Our question is which of 8 films that contain oxygen has an electron affinity equal to 3.85 eV, within a tolerance of 0.04 eV. We answer it by calculating one candidate at a time, with optB88-vdW in CP2K. The geometry of each crystal was fixed in advance by a relaxation with PBEsol.

The table below lists the band gap of each candidate, as known from earlier calculations.

```
candidate	crystal structure	film	band gap (eV)
Rh2O3(0001)	R-3c	6.9 Å	0.3
TaAlO4(001)	–	10 Å, O at the surface	3.1
HfTiO4(010)	P2_1/m	3.8 Å	4.1
MgZn3O4(010)	Cm	8.1 Å	1.7
Li2SnO3(100)	Cmc2_1	10.1 Å	2.6
HfO2(100)	–	7 Å, O at the surface	3.7
TiGeO4(001)	P2_1/c	9.8 Å	2.0
HfTeO(11-20)	P3m1	3.5 Å	2.1
```

Among films that contain oxygen, a larger band gap has mostly gone together with a smaller electron affinity in earlier results. This helps us decide which candidate to try next.

The first candidate is Rh2O3(0001), with a calculated electron affinity of 4.82 eV. The result lies above the target. We therefore turn to TiGeO4(001), which has a larger band gap of 2.0 eV, and obtain 5.00 eV. Here the rule of thumb fails: the result for TiGeO4(001) is further from the target. The band gap is a useful guide, but not a complete one. Since the value is too high, the next candidate should have a larger band gap. We take HfO2(100) (3.7 eV) and find 2.31 eV. Assuming a straight line through the two most recent points, the target should correspond to a band gap of about 2.7 eV. We therefore calculate Li2SnO3(100), whose band gap of 2.6 eV is closest, and obtain 3.89 eV. This is the crystal we were looking for, and the search ends here after four runs.